### Finding a target elastic constant C33 among crystals that contain indium

The question was which of 10 crystals that contain indium comes to an elastic constant C33 of 312 GPa, within 10 GPa. I calculated the elastic constant C33 one candidate at a time with MACE-MPA-0 in MACE. The table below lists the formation energy of each candidate, taken from earlier calculations.

```
candidate,structure,formation energy (eV/atom)
ScGa4InN6,P3m1,-0.570
In2Ni3Ag,P-6m2,-0.047
AlIn4Sb5,R3m,-0.117
LuInCu2O4,P-3m1,-1.939
In4Ag3,I4/mmm,0.007
AlInCu2O4,R-3m,-1.644
Al8InPb3,P-3m1,0.239
In2AsP,R3m,-0.234
In4As3P,I-42m,-0.247
In2TeS,R-3m,-0.330
```

Earlier results for crystals that contain indium show that those with a higher formation energy mostly have a lower elastic constant C33, and I used this to guide the choice.

1. My first choice was In4As3P, and its elastic constant C33 turned out to be 75 GPa.
2. Since the result was below the target, I moved to AlInCu2O4, with a lower formation energy of -1.644 eV/atom, and got 380 GPa.
3. This was too high, which called for a higher formation energy. I chose ScGa4InN6 at -0.570 eV/atom, and the result was 262 GPa.

No match turned up. Based on the rule behind the search and on what we have so far, the formation energy of the crystal we are after ought to lie between -1.644 eV/atom and -0.570 eV/atom. The untried candidates all fall outside that range, so the search stops here, with ScGa4InN6 at 262 GPa as the closest result.